Screening films that contain gallium for a target surface energy

The aim of this search is to find which of 10 films that contain gallium has a surface energy of 1.73 J/m², within 0.05 J/m². The surface energy is calculated for one candidate at a time with PBE in VASP 6.6.1. For each candidate, the mean nearest-neighbour distance has been determined in earlier calculations. These values are as follows.

```json
[
  {"candidate": "Ga2In3(100)", "crystal structure": "I4/mmm", "film": "6.9 Å", "mean nearest-neighbour distance (Å)": 3.02},
  {"candidate": "AlGa2N3(010)", "crystal structure": "Imm2", "film": "19.1 Å", "mean nearest-neighbour distance (Å)": 1.91},
  {"candidate": "GaAu(100)", "crystal structure": "Pnma", "film": "9.3 Å", "mean nearest-neighbour distance (Å)": 2.63},
  {"candidate": "Ga2InSb2As(11-20)", "crystal structure": "P3m1", "film": "4.4 Å", "mean nearest-neighbour distance (Å)": 2.58},
  {"candidate": "GaNi2As(010)", "crystal structure": "Pmc2_1", "film": "17.4 Å", "mean nearest-neighbour distance (Å)": 2.35},
  {"candidate": "Al2GaAs3(100)", "crystal structure": "I-4m2", "film": "6.0 Å", "mean nearest-neighbour distance (Å)": 2.47},
  {"candidate": "Sc2GaN3(010)", "crystal structure": "Immm", "film": "6.8 Å", "mean nearest-neighbour distance (Å)": 2.19},
  {"candidate": "YAlGaN3(100)", "crystal structure": "P2_1", "film": "10.2 Å", "mean nearest-neighbour distance (Å)": 1.94},
  {"candidate": "Ga2AsP(100)", "crystal structure": "C2/m", "film": "6.6 Å", "mean nearest-neighbour distance (Å)": 2.36},
  {"candidate": "AlGaInAs3(010)", "crystal structure": "Imm2", "film": "8.3 Å", "mean nearest-neighbour distance (Å)": 2.51}
]
```

The choice among the candidates draws on earlier results for films that contain gallium, in which those with a larger mean nearest-neighbour distance mostly have a lower surface energy.

The first candidate is AlGaInAs3(010), whose surface energy comes out as 0.55 J/m².

Because the result is too low, a candidate with a smaller mean nearest-neighbour distance followed, namely AlGa2N3(010) with 1.91 Å. The calculated value is 1.72 J/m².

The result matches the target of 1.73 J/m², so this is the crystal that was looked for.